The question here is at which thickness of a film with (100) faces the band gap of Si2CN4 (Aea2) comes to 3.541 eV, to within 0.010 eV. Calculations with PBE in VASP are used to find it. Keep in mind that runs are possible at 5.5, 8.3, 11.1 and 13.8 Å and at no other settings.

We start with 13.8 Å and obtain 3.741 eV. Too high at the first, end-of-range setting. That leaves settings on one side only. The next, 8.3 Å, gives 3.632 eV. That step helped, though not enough, so we continue to 5.5 Å. The result there is 3.545 eV. So 5.5 Å is the answer, with a value of 3.545 eV. We needed three runs to reach it.

To close, the runs are set out below in the sequence in which they were done.

```
thickness (Å),band gap (eV)
13.8,3.741
8.3,3.632
5.5,3.545
```